Search over thickness of a film with (11-20) faces for a target mean nearest-neighbour distance of MgZn2CdS4 (P3m1)

It is to be determined at which thickness of a film with (11-20) faces the mean nearest-neighbour distance of MgZn2CdS4 (P3m1) is 2.28 Å, with a tolerance of 0.01 Å. PBEsol calculations in the unnamed code are used for this. For this question, results can be obtained at 3.9, 5.9, 7.8 and 9.8 Å only.

A first run was made at 9.8 Å, giving 2.33 Å. The first run used an extreme setting and gave too high a value. The search can therefore proceed in one direction only, and 7.8 Å is selected next. The result is 2.32 Å. The next run was made further along, at 3.9 Å, because the last step had not gone far enough. It gave 2.28 Å. The tolerance is met, so the search is ended here.